## Tuning the band gap of BN (Fmm2) through the pressure

This page records a search for the pressure that gives BN (Fmm2) a band gap of 3.55 eV, within 0.01 eV. All runs were made with GFN1-xTB in tblite. No settings other than 0, 1, 2, 3 and 4 GPa are accessible for the runs.

At 0 GPa, a value of 3.79 eV is found in the first run. Too high a value was returned by the first run, made at an extreme setting. This left settings on a single side, of which 1 GPa was taken next. It gave 3.67 eV.

The linear estimate from the last two runs is about 2.0 GPa. At 2 GPa, the closest setting available, 3.60 eV is obtained. From a straight line through the last two results, the target is expected near 2.7 GPa. The run is made at 3 GPa and gives 3.55 eV. Since the tolerance is satisfied, the search stops at this point, after four runs.